The goal is an ionisation energy of 5.527 eV, with a tolerance of 0.090 eV. We go through 10 films that contain indium one at a time and calculate the ionisation energy with r2SCAN in VASP.

Earlier calculations provide the following values of the band gap for the candidates.

\begin{tabular}{lrrr}
\hline
candidate & crystal structure & film & band gap (eV) \\
\hline
InHO2(100) & Pmn2\_1 & 6.7 Å & 2.208 \\
AlInP2(110) & I-42d & 4.0 Å & 2.405 \\
GaInAg2Se4(100) & I-4 & 15.0 Å & 0.656 \\
NbInO4(001) & P2/c & 5.1 Å & 3.102 \\
GaIn2P3(010) & Imm2 & 12.1 Å & 1.502 \\
Ga2In2AsN3(11-20) & R3m & 7.1 Å & 0.599 \\
AlInBiAs(11-20) & R3m & 20.1 Å & 0.413 \\
YGaIn2N4(010) & Cm & 7.1 Å & 1.212 \\
LiInO2(110) & I4\_1/amd & 9.2 Å & 2.086 \\
Ga4InP5(010) & Cm & 3.9 Å & 2.160 \\
\hline
\end{tabular}

The search draws on earlier results for films that contain indium, which show that a larger band gap mostly comes with a higher ionisation energy. The search begins with InHO2(100). Its ionisation energy comes out at 6.914 eV. The result lies above the target. We move to a smaller band gap and take GaInAg2Se4(100) (0.656 eV), which yields 5.882 eV. Too high, so we turn to AlInBiAs(11-20), whose band gap of 0.413 eV is smaller. It gives 4.691 eV. A linear estimate from the last two results points to a band gap near 0.584 eV. The closest remaining candidate is Ga2In2AsN3(11-20), at 0.599 eV, and it yields 5.126 eV. The search ends here without a match. The results so far and the search rule place the wanted crystal at band gap between 0.599 eV and 0.656 eV, but none of the untried candidates falls in that range. The closest result is that of GaInAg2Se4(100), at 5.882 eV.